Sheets that contain selenium screened for a target ionisation energy

There are 11 sheets that contain selenium to choose from. The aim is an ionisation energy of 5.302 eV, within 0.050 eV. Candidates are calculated one after the other with PBE+D3(BJ) in PySCF 2.15.1.

Earlier calculations give the band gap for every candidate. The following table lists them.

```json
[
  {"candidate": "Sb2Se3", "form": "3 layers", "band gap (eV)": 0.159},
  {"candidate": "GaSe", "form": "single layer", "band gap (eV)": 2.040},
  {"candidate": "Bi2Sb2Te5Se", "form": "2 layers", "band gap (eV)": 0.415},
  {"candidate": "GaInSe2", "form": "2 layers", "band gap (eV)": 1.111},
  {"candidate": "InBiTeSe2", "form": "single layer", "band gap (eV)": 0.474},
  {"candidate": "InSe", "form": "3 layers", "band gap (eV)": 0.810},
  {"candidate": "Sb2TeSe2", "form": "2 layers", "band gap (eV)": 0.407},
  {"candidate": "BiSb3Te4Se2", "form": "single layer", "band gap (eV)": 0.730},
  {"candidate": "GaInSeS", "form": "3 layers", "band gap (eV)": 0.908},
  {"candidate": "Sn2Se3S", "form": "2 layers", "band gap (eV)": 0.715},
  {"candidate": "SnSeS", "form": "single layer", "band gap (eV)": 0.921}
]
```

Among sheets that contain selenium, a larger band gap mostly goes with a higher ionisation energy. We use this to guide the search.

The first candidate is InSe. Its ionisation energy comes out as 5.463 eV. Too high. We move to a smaller band gap and select Sn2Se3S, with 0.715 eV. There the value is 6.216 eV. Against expectation, Sn2Se3S moved away from the target. The band gap is a useful guide, but not a complete one. We proceed. Since the value is above the target, Sb2Se3 is chosen for its smaller band gap of 0.159 eV. Its result is 5.181 eV. The last two results define a straight line. It reaches the target at a band gap of about 0.224 eV. Among those left, Sb2TeSe2 is closest, at 0.407 eV, and gives 5.288 eV. With this result the target is met. The search ends here.